This experiment searches 9 single layers for an in-plane Young's modulus of 77.58 N/m, with a tolerance of 2.00 N/m. The in-plane Young's modulus of each candidate is obtained separately with PBE+D3 in GPAW 26.7.0. Earlier calculations give the following values of mean nearest-neighbour distance for the candidates.

| candidate | mean nearest-neighbour distance (Å) |
|---|---|
| AlBN2 | 1.540 |
| SnI2 | 3.206 |
| AlBSb2 | 2.263 |
| GaTe | 2.571 |
| GaInS2 | 2.454 |
| GaSe | 2.473 |
| GaS | 2.363 |
| PbI2 | 3.259 |
| GaInTe2 | 2.697 |

Earlier work on single layers shows that a larger mean nearest-neighbour distance is mostly found together with a lower in-plane Young's modulus, and this is used to direct the search. First to be calculated is GaSe, with 67.40 N/m. Too low. Moving to a smaller mean nearest-neighbour distance, the search takes GaS, whose mean nearest-neighbour distance is 2.363 Å, and obtains 78.00 N/m. The search stops at GaS, whose result of 78.00 N/m meets the target. Total: two runs.